For MnFeCoNi (Pmmm), the strain along [100] under uniaxial stress is sought at which the Fermi velocity comes to 2.753 ×10⁵ m/s, with a tolerance of 0.005 ×10⁵ m/s. Each run uses revTPSS as implemented in VASP. Before these calculations, all structures were relaxed with PBEsol. The available runs are restricted to the settings -2, -1, 0, +1 and +2 %.

Starting at 0 %, the calculation returns 2.784 ×10⁵ m/s. The value is too high, but one run alone does not indicate the direction of change, so a second run follows at +1 %, giving 2.754 ×10⁵ m/s. The result agrees with the target of 2.753 ×10⁵ m/s within the tolerance, so no further run is needed.